The aim is to find the biaxial strain in the (001) plane at which the volume per atom of EuTe (rock salt) reaches 33.0 Å³, to within 0.1 Å³. Calculations with r2SCAN in VASP are used for this. The available settings are limited to -3, -2, -1 and 0 %.

At 0 %, the first result is 34.9 Å³. Because stretching a crystal usually gives it more volume, a value that is too high points towards -2 %. That setting yields 33.6 Å³. Drawing a straight line through the last two results gives about -2.9 %, so the next run is at -3 %, the nearest setting. It gives 33.0 Å³. That meets the target of 33.0 Å³ within the tolerance, and the search stops after three runs.